## Finding the pressure that gives Ti4AlSiC2 (Pm) the wanted change in volume per atom

Goal: find the pressure at which the change in volume per atom of Ti4AlSiC2 (Pm) reaches -10.2 %, within 0.4 %. Calculations with PBE in SIESTA answer this. Runs are possible only at 5, 10, 15 and 20 GPa.

Run one is at 15 GPa and gives -8.2 %.

Too high. With one point the direction is unknown, so the next run is at 20 GPa, giving -10.3 %.

That meets the target of -10.2 %: 20 GPa gives -10.3 %.

Between the runs, exactly -10.2 % corresponds to about 19.76 GPa.